## Searching crystals of space group Fm-3m that contain oxygen for a crystal with a target mean nearest-neighbour distance

Goal: a mean nearest-neighbour distance of 2.1723 Å (tolerance 0.0090 Å) among 16 crystals of space group Fm-3m that contain oxygen. Method: r2SCAN in GPAW, one candidate per run.

Known mean atomic mass of the candidates:

\begin{tabular}{lr}
\hline
candidate & mean atomic mass (u) \\
\hline
Sr2HfTiO6 & 49.8 \\
Ba2InSbO6 & 60.7 \\
Sr2ZrGeO6 & 43.5 \\
Sr2ZrPbO6 & 57.0 \\
Sr2YSbO6 & 48.2 \\
Sr2SnPbO6 & 59.7 \\
Sr2ZrSnO6 & 48.1 \\
Sr2CaMoO6 & 40.7 \\
Ba2TiSnO6 & 53.7 \\
CsLaTa2O6 & 73.0 \\
Sr2NiWO6 & 51.4 \\
Sr2TiSnO6 & 43.8 \\
SrV2O6 & 31.7 \\
LuYAl2O6 & 41.4 \\
Mg2ZrPbO6 & 44.3 \\
Ba2MgMoO6 & 49.1 \\
\hline
\end{tabular}

Earlier results for crystals of space group Fm-3m that contain oxygen link the two properties: a higher mean atomic mass mostly means a larger mean nearest-neighbour distance. I pick the candidate accordingly.

I began with LuYAl2O6, whose mean nearest-neighbour distance I calculated as 1.9902 Å.

To bring the value up, I picked Ba2InSbO6, with a higher mean atomic mass (60.7 u), and got 2.1922 Å.

The two latest results, joined by a straight line, point to a mean atomic mass of roughly 58.8 u. I chose Sr2SnPbO6, whose mean atomic mass of 59.7 u is closest, and got 2.2131 Å.

Contrary to the rule of thumb, Sr2SnPbO6 lies further from the target. The mean atomic mass is evidently not all that counts, and I went on with further candidates. To bring the value down, I picked Ba2TiSnO6, with a lower mean atomic mass (53.7 u), and got 2.1764 Å.

With this result inside the tolerance, I have found the crystal, after four runs.